The question considered here is at which biaxial strain in its plane the band gap of WS2 (single layer) reaches 1.657 eV, to within 0.050 eV. It is answered by calculations with r2SCAN in VASP. Calculations can be performed only at the following settings: 0, +1, +2 and +4 %.

At +2 %, the starting point, the result is 1.419 eV.

As the result is too low and its dependence on the setting is not yet known, a second run is carried out at +4 %. The value obtained is 0.968 eV.

On a linear estimate from the preceding two runs, the target should be met near +0.9 %. The next run is at +1 %, the nearest setting available, and gives 1.673 eV.

The deviation from the target is within the tolerance, and the search ends here.